At what share of Ca replaced by Zn does the volume per atom of CaTe (NiAs type) reach 29.89 Å³, within 0.50 Å³? We answer this with r2SCAN+SOC calculations in the unnamed plane-wave code. Pick from 0, 33.3, 50, 83.3 and 100 %. Those are the only settings we can run.

The first try is at 50 %, and it gives 28.53 Å³.

That is too low. One run does not tell us which way to go, so we try a second setting, 0 %. It gives 32.80 Å³.

From the last two runs, a linear estimate puts the target at about 34 %. We take 33.3 %, the closest available. It gives 30.04 Å³.

The search ends here, after three runs, since this result meets the target within the tolerance.